Aim: among 12 crystals that contain fluorine, find one with a band gap of 2.33 eV, within 0.20 eV. Candidates are calculated one by one with LDA in SIESTA. Structures come from an earlier relaxation with PBE+D3(BJ).

Each candidate's mean atomic mass is known beforehand and listed below.

| candidate | structure | mean atomic mass (u) |
|---|---|---|
| AsPH8F2 | Cm | 13 |
| AsH4F | P6_3mc | 16 |
| VOF3 | P2_1/c | 25 |
| Li2TiWF12 | R-3m | 30 |
| As3PH16F4 | Cm | 14 |
| TaSbF8 | P2/m | 45 |
| Ta2CuP3F3 | Cm | 64 |
| NbSbAs2F2 | P-6m2 | 67 |
| PH4F | P6_3mc | 9 |
| MoSbF | P-6m2 | 79 |
| AuBiF4 | Cmmm | 80 |
| Ta2PtP3F3 | Cm | 79 |

The choice is guided by earlier results for crystals that contain fluorine: a higher mean atomic mass has mostly come with a smaller band gap. Starting with AuBiF4, the calculated band gap is 0.46 eV. Since the result falls short of the target, the next candidate is chosen with a lower mean atomic mass. This is Ta2CuP3F3, with a mean atomic mass of 64 u, and its calculation yields 0.00 eV. The result for Ta2CuP3F3 moved away from the target, against the rule of thumb, so mean atomic mass is not all that counts. The search goes on. To go up, the next choice is Li2TiWF12, whose mean atomic mass of 30 u is lower. It gives 2.48 eV. With this result the search has found its crystal, after three runs.